## Pressure as a means of setting the maximum zone-centre phonon frequency without LO shift of NiAs (NiAs type)

The aim is to find the pressure that brings the maximum zone-centre phonon frequency without LO shift of NiAs (NiAs type) to 332 cm⁻¹ with a tolerance of 2 cm⁻¹. Calculations are carried out at the PBEsol level in VASP 6.6.1. The settings considered here are limited to 0, 2.5, 5, 7.5 and 10 GPa.

At 0 GPa, the first run returns 297 cm⁻¹. The starting setting lay at the end of the available range and produced a value that was too low. Only settings on one side are thus admissible, and 2.5 GPa, tested next, gives 307 cm⁻¹. The last step moved in the right direction but not far enough, so the next run is at 5 GPa, further along. It gives 316 cm⁻¹. A straight line through the last two runs reaches the target at approximately 9.4 GPa. The nearest available setting, 10 GPa, gives 332 cm⁻¹. As this matches 332 cm⁻¹ within the tolerance, the procedure is complete after four runs.